### Pressure as a means of setting the lattice parameter c of In2Ag4SnSb (Pmm2)

For In2Ag4SnSb (Pmm2), we seek the pressure that yields a lattice parameter c of 6.287 Å to within 0.010 Å, by means of PBE+D3 calculations in CP2K. Runs are available exclusively at 0, 1.5, 3, 4.5 and 6 GPa, and no intermediate settings were examined.

At 3 GPa, the first run returns 6.206 Å.
The result to date is too low. It is established that pressure usually shortens the lattice parameters, so the search continues with 0 GPa, for which a value of 6.357 Å is obtained.
The last two runs, joined by a straight line, indicate a setting of about 1.4 GPa. The nearest available choice is 1.5 GPa, returning 6.280 Å.
This value meets the target within the tolerance, and no further calculations are required.